# Searching crystals of space group P2/m that contain nitrogen for a wanted density

Using SevenNet-l3i5 in SevenNet 0.13.0, the density was calculated for one candidate at a time, to find which of 14 crystals of space group P2/m that contain nitrogen reaches 8.8 g/cm³, within 0.3 g/cm³.

We already know the mean atomic mass for all candidates, as shown below.

```
candidate    mean atomic mass (u)
HfWMo2N4                    76.28
YScIn2N4                    52.44
Sc2AlIn3N6                  45.45
YSc4GaN6                    35.21
Sc2AlInN4                   35.97
YScAl2N4                    30.48
ZrHfCN                      73.93
YSc2N3                      36.81
Sc2GaInN4                   41.31
HfTi2N3                     52.71
HfTiTa2N4                   80.54
TiMo3N4                     48.97
Zr3Hf2Ti3N8                 55.39
Y3Sc2AlN6                   38.97
```

Earlier results for crystals of space group P2/m that contain nitrogen show that those with a higher mean atomic mass mostly have a higher density. This guides the choice of the next candidate. First in line is Sc2AlIn3N6. Its density is 6.4 g/cm³. Since the value is too low, the next candidate should have a higher mean atomic mass. That is Zr3Hf2Ti3N8, at 55.39 u, and it yields 8.2 g/cm³. Below the target, so the search turns to a higher mean atomic mass. For ZrHfCN, with a mean atomic mass of 73.93 u, the result is 9.9 g/cm³. No match found. The guiding rule and the data gathered point to a mean atomic mass from 55.39 u to 73.93 u, and none of the remaining candidates has one in that interval. Closest so far: Zr3Hf2Ti3N8, with 8.2 g/cm³.